To identify which of 10 crystals that contain carbon reaches a band gap of 2.75 eV within 0.20 eV, the band gap is calculated candidate by candidate with LDA as implemented in GPAW 26.7.0. The geometries used here had been obtained beforehand by relaxation with rVV10. The table below lists the known mean atomic mass of each candidate.

```
candidate          mean atomic mass (u)
SnC (P3m1)                        65.36
HgH6C2 (P2_1/c)                   25.63
SiSn3C2 (P3m1)                    68.04
GeH9C3I (P2_1/m)                  17.47
H4CN2O (P2_12_12)                  7.51
H12C20S (P-1)                      8.62
Si4Ge2PbC3 (P3m1)                 50.08
PbH9C3I (P2_1/m)                  27.09
SnH9C3I (P2_1/m)                  20.77
H21C20 (P-1)                       6.38
```

In earlier results for crystals that contain carbon, crystals with a higher mean atomic mass were mostly found to have a smaller band gap, and this was taken into account in choosing the next candidate.

For SiSn3C2, the first crystal calculated, the band gap comes out as 0.00 eV. The value is too low, and PbH9C3I, having a lower mean atomic mass of 27.09 u, is therefore examined. It gives 2.78 eV. This crystal meets the target within the tolerance and is thus the one being looked for.